### Which biaxial strain in the (0001) plane sets the density of SiO2 (P3_221) to a given value

Target: density of SiO2 (P3_221) equal to 2.784 g/cm³ within 0.010 g/cm³, varying biaxial strain in the (0001) plane. Method non-SCC DFTB, code DFTB+. The setting can only take the values -4.5, -3, -1.5 and 0 %.

The initial calculation at 0 % gives 2.705 g/cm³. Current result: too low. Stretching a crystal usually lowers its density, so the correction points one way, and −1.5 % is the next run. It gives 2.786 g/cm³. The target was 2.784 g/cm³, and this result is within the tolerance, which ends the search.